Target effective electron mass among crystals of space group P3m1

An effective electron mass of 0.38 mₑ, within 0.05 mₑ, is looked for among 10 crystals of space group P3m1. Candidates are calculated singly with PBEsol in SIESTA 5.4.2. The calculations were done on structures that had previously been relaxed with r2SCAN.

Values of band gap, known for each candidate from previous calculations, are summarised in the following table.

| candidate | band gap (eV) |
|---|---|
| MgZn7Se2S6 | 1.73 |
| Si4SnC5 | 0.64 |
| LaYIn2O6 | 1.48 |
| HfSi3O8 | 4.94 |
| GaAlAs2 | 1.00 |
| La2YSc3O9 | 3.00 |
| ZrSi4C5 | 0.98 |
| Sc2AlGaN4 | 2.69 |
| Lu2YSc3O9 | 3.33 |
| Mg4Hg2SeS5 | 0.57 |

Among crystals of space group P3m1, a larger band gap has mostly been found together with a larger effective electron mass in earlier results. The choice of the next candidate was guided by this. The search is started with ZrSi4C5. Its effective electron mass is found to be 0.67 mₑ. Too high a value is found, so the search moves to a smaller band gap. For Mg4Hg2SeS5, with 0.57 eV, 0.13 mₑ is obtained. Fitting a straight line to the last two results gives a band gap of about 0.76 eV. So Si4SnC5 is next, at 0.64 eV. Its result is 0.35 mₑ. This crystal is therefore the one that was sought, and the search ends after three runs.